**Screening band gaps of crystals that contain indium**

Using PBE+D2 in Quantum ESPRESSO 7.5, candidates from 9 crystals that contain indium are calculated one after the other until one has a band gap within 0.04 eV of 0.36 eV. Structures were relaxed beforehand with PBEsol.

Candidates and their known mean atomic mass:

| candidate | structure | mean atomic mass (u) |
|---|---|---|
| In3SbAs2 | P3m1 | 103 |
| NbInO4 | P2/c | 45 |
| In4SbAs2P | Pm | 95 |
| InAlN2 | P3m1 | 42 |
| AlInSbP | Pmm2 | 74 |
| GaIn4As5 | R3m | 90 |
| Al2GaInS6 | P-3m1 | 43 |
| AlIn5N6 | P31m | 57 |
| ScIn3N4 | Pm-3m | 56 |

Previous data on crystals that contain indium link a higher mean atomic mass to a smaller band gap in most cases, and that steers which candidate comes next. Starting with In3SbAs2, the result is 0.00 eV. With the value too low, GaIn4As5 comes next for its lower mean atomic mass of 90 u, and it gives 0.00 eV. Since this falls short, a candidate with a lower mean atomic mass is chosen: AlInSbP (74 u), which returns 0.31 eV. Below target, so the next pick is AlIn5N6, whose mean atomic mass, 57 u, is lower. Result: 0.35 eV. This is the crystal we were looking for, so the search stops here.